We seek the biaxial strain in the (10-10) plane that brings the mean nearest-neighbour distance of AlInCu2O4 (P-3m1) to 1.9018 Å, within 0.0020 Å, using PET-OMAD-S+D3(BJ) calculations in UPET. Restriction: the setting is limited to -2, -1, 0, +1 and +2 %.

Starting at 0 %: 1.8818 Å. The value is too low. Given that stretching a crystal usually moves its atoms apart, the appropriate next setting is +1 %. The run with +1 % gives 1.8918 Å. The linear estimate is about +2.0 %, and the nearest setting available is +2 %. It gives 1.9024 Å. The result lies within the tolerance around the target 1.9018 Å. The search stops after three runs.